The task is to find, among 9 crystals that contain zinc, a crystal whose formation energy is −1.6241 eV/atom, with a tolerance of 0.0600 eV/atom. Each candidate is calculated in turn using PBE in GPAW 26.7.0.

The mean atomic mass of each candidate is known already. The values are these:

```
candidate,mean atomic mass (u)
ZnNiCu2 (P4/mmm),63
ZnSnTe2 (R-3m),110
MgZn3Ge4O12 (C2),35
Zn4Te3Se (P3m1),90
Zn3AlPt3Sn (Amm2),116
MgZn2Se3 (P3m1),65
ZnGeO2 (P-4m2),43
MgZn3O4 (Cc),36
LaZn2Si2 (Imm2),65
```

For crystals that contain zinc, previous results indicate that the formation energy is mostly higher where the mean atomic mass is higher. The search makes use of this when choosing the next crystal. We start with Zn3AlPt3Sn. Its formation energy is −0.3947 eV/atom. Since the value exceeds the target, the next candidate should have a lower mean atomic mass. This is ZnNiCu2, at 63 u, which yields −0.1227 eV/atom. The result for ZnNiCu2 runs against the expected tendency and moves away from the target. Other things besides mean atomic mass must play a part, so the search continues. As the result lies above the target, the next choice is MgZn3Ge4O12, with a lower mean atomic mass of 35 u. It gives −1.6613 eV/atom. This crystal meets the requirement, and the search is complete.